**Matching a required minimum direct gap within a set of crystals of space group R-3**

From 11 crystals of space group R-3, a crystal is to be identified whose minimum direct gap is 3.81 eV, within 0.06 eV. The minimum direct gap is obtained one candidate at a time from PBE calculations in Quantum ESPRESSO. Earlier calculations provide the formation energy for every candidate, as shown below.

```
candidate   formation energy (eV/atom)
CaSnB2O6                         -2.39
AlGaBi2O6                        -1.70
La4Si3O12                        -3.03
CaLi2Si2O6                       -2.45
MgZrB2O6                         -2.80
TiZnO3                           -2.37
CdSnS3                           -0.42
MgTiB2O6                         -2.67
Y6WO12                           -3.34
La2BeSnO6                        -2.59
Li16Sb2N8O                       -0.59
```

The choice is guided by earlier results for crystals of space group R-3: where the formation energy is higher, the minimum direct gap mostly takes a smaller value. The search begins with CaLi2Si2O6. Its minimum direct gap is calculated to be 3.62 eV. The value is too low. Taking La2BeSnO6 next, whose formation energy is -2.59 eV/atom and thus lower, gives 3.84 eV. The result matches the target of 3.81 eV within the tolerance, so this crystal is the one looked for, found after two runs.